Which of 12 crystals that contain oxygen comes to a band gap of 1.8 eV, within 0.2 eV, is found by calculating the candidates one after another with WC in GPAW. The atomic positions and cell shapes come from an earlier relaxation with PBEsol, a different method from the one used for the values themselves.

The mean atomic mass needs no new calculation, since it is known for every candidate. Here it is.

```
candidate	mean atomic mass (u)
SrTiO3 (Imma)	37
GaPN2O (Cm)	29
Mg4ZnCdO6 (Cm)	31
YScO3 (R3c)	36
ZrGe2SnO8 (C222)	40
HfSiO4 (I4_1md)	45
NbPb2AsO6 (Pmm2)	68
Zn4Se3O (Cm)	64
InHgO (P4/mmm)	110
Sc2AlGaO6 (Cm)	28
WMo2TeO12 (Cm)	43
BaSrTi2O6 (Fm-3m)	42
```

In earlier results for crystals that contain oxygen, the mean atomic mass and the band gap have mostly moved in opposite directions, so that a higher mean atomic mass meant a smaller band gap. The search follows this trend.

The calculation for Zn4Se3O, the first candidate, gives 0.0 eV.

To bring the value up toward the target, we take SrTiO3, with a lower mean atomic mass of 37 u. Its result is 1.9 eV.

The target of 1.8 eV has now been reached closely enough, and this crystal ends the search after two runs.